This search aims to find the biaxial strain in the (001) plane at which Si2GeC (P-4m2) attains a density of 3.736 g/cm³, to within 0.008 g/cm³, using PET-OMat-S calculations in UPET. Only the settings -2, -1, 0, +1 and +2 % were available for the calculations, and any answer must be drawn from them.

The search opens with a run at 0 %, which gives 3.808 g/cm³. The value so far was too high. Because stretching a crystal usually lowers its density, the next run used +1 %, which gave 3.774 g/cm³.

Following a linear estimate of about +2.1 % from the last two runs, we take the closest available setting, +2 %, which gives 3.732 g/cm³. The result falls within the tolerance, which ends the search after three runs.